Crystals that contain silicon: picking one by its minimum direct gap

Which of these 12 crystals that contain silicon has a minimum direct gap of 3.02 eV, within 0.10 eV? We find out by running LDA in CP2K on one candidate at a time. We don't relax the structures in these runs. That step uses PBEsol, a different method, and happens first.

The mean atomic mass is known for each crystal, and we list it below:

| candidate | mean atomic mass (u) |
|---|---|
| Y3Si6N11 (P4bm) | 29.47 |
| Sc2Si2O7 (C2/m) | 23.46 |
| Si7Ge5 (P3m1) | 46.65 |
| SiGe4 (C2/m) | 63.72 |
| V4Co4SiGe3 (P-43m) | 57.12 |
| SiC (P3m1) | 20.05 |
| SiGe (R-3m) | 50.36 |
| SiBi12O20 (I23) | 86.54 |
| Si3GeSn2N8 (Pm) | 36.17 |
| Al2Ga2SiO8 (C2/m) | 26.88 |
| Si3SnO8 (R3m) | 27.58 |
| Si5GeP8 (Cc) | 32.92 |

For crystals that contain silicon, earlier results tell us something useful: when the mean atomic mass is higher, the minimum direct gap is mostly smaller. So we let the mean atomic mass steer the search.

1. We begin with Si5GeP8 and get 0.47 eV.
2. The result is below the target, so we go for a lower mean atomic mass. With Sc2Si2O7, at 23.46 u, we get 4.49 eV.
3. We take a linear estimate through the last two results: a mean atomic mass of about 26.92 u. The best match left is Al2Ga2SiO8, at 26.88 u, which gives 3.28 eV.
4. Since we're above the target, we try Y3Si6N11, with its higher mean atomic mass of 29.47 u. It gives 2.96 eV.

With 2.96 eV, Y3Si6N11 meets the target of 3.02 eV, and we stop.